At which biaxial strain in the (001) plane does the density of VCuTeO (P4/nmm) reach 6.97 g/cm³, within 0.01 g/cm³? Calculations with PBEsol in VASP 6.6.1 answer this. No settings other than -1, -0.5, 0, +0.5 and +1 % are available for runs.

At -1 % the result is 7.16 g/cm³. The current value is too high. It is known that stretching a crystal usually lowers its density. The next setting is therefore 0 %, giving 7.07 g/cm³. A straight line through the last two runs reaches the target at about +1.11 %. The nearest available setting, +1 %, gives 6.97 g/cm³. This meets the target within the tolerance. The search ends after three runs.